Selecting from crystals of space group P-43m by effective electron mass

Among 9 crystals of space group P-43m, one with an effective electron mass of 0.430 mₑ is sought. The tolerance is 0.020 mₑ. Candidates are calculated one after another with PBEsol in GPAW. For each candidate, the minimum direct gap is already known from previous calculations. The table collects these values.

```
candidate,minimum direct gap (eV)
Rb4HfSe4,2.53
Cd4TeS3,0.63
Cd4TeSe3,0.42
BaLi3GaTe4,1.26
Cs4SnS4,2.32
Ca4Cl5F3,5.10
Si5Sn3,0.54
Ga3AlAs4,0.72
Mg3Ag2Te4,0.81
```

For crystals of space group P-43m, earlier results link minimum direct gap and effective electron mass. A higher value of one mostly comes with a higher value of the other. The choice of candidates follows this.

The first run is for Cd4TeS3. It gives 0.083 mₑ. Too low a value calls for a larger minimum direct gap. The next candidate is Rb4HfSe4, at 2.53 eV. The result is 0.373 mₑ. This result is too low. A crystal with a larger minimum direct gap is therefore next. This is Ca4Cl5F3, with a minimum direct gap of 5.10 eV. It gives 0.866 mₑ. This search found no crystal that meets the target of 0.430 mₑ. After three runs, the expected minimum direct gap lies between 2.53 eV and 5.10 eV. None of the candidates not yet tried has a value there. The closest result came from Rb4HfSe4, at 0.373 mₑ.